Which of 13 films with (010) faces has an ionisation energy of 4.0 eV, to within 0.1 eV? The ionisation energy is calculated for one candidate after another with PBEsol in VASP.

Each candidate's band gap, taken from earlier calculations, appears in the following table.

| candidate | crystal structure | film | band gap (eV) |
|---|---|---|---|
| NbAlO4(010) | P2_12_12 | 7.4 Å | 2.33 |
| In4Te3O3(010) | Cm | 6.3 Å | 0.62 |
| Mg4ZnO5(010) | Immm | 8.4 Å | 2.78 |
| Li4TaAlO6(010) | Amm2 | 15.5 Å | 3.16 |
| YSc2AlInN5(010) | Imm2 | 4.6 Å | 1.08 |
| Sc2AlIn3N6(010) | – | 10 Å, N at the surface | 0.42 |
| ZrHfS4(010) | P2_1/c | 9.4 Å | 0.75 |
| Y4InN5(010) | Immm | 7.3 Å | 0.74 |
| CaSc2ZrO6(010) | P2_1/c | 5.1 Å | 3.43 |
| Ge2TeS(010) | Cm | 10.0 Å | 0.54 |
| Sb2Te2Se(010) | C2/m | 4.2 Å | 1.21 |
| SrSnO2(010) | P2_1/m | 4.4 Å | 2.11 |
| Na2CdCl4(010) | Pbam | 17.7 Å | 3.78 |

For films with (010) faces, earlier results indicate that ionisation energy is mostly higher where band gap is larger. The search uses this to pick candidates. For the first candidate, Ge2TeS(010), the ionisation energy comes out at 4.7 eV. Since the result is above the target, Sc2AlIn3N6(010) is chosen next for its smaller band gap of 0.42 eV. Its result is 4.0 eV. This crystal is the one that was looked for, and the search ends here.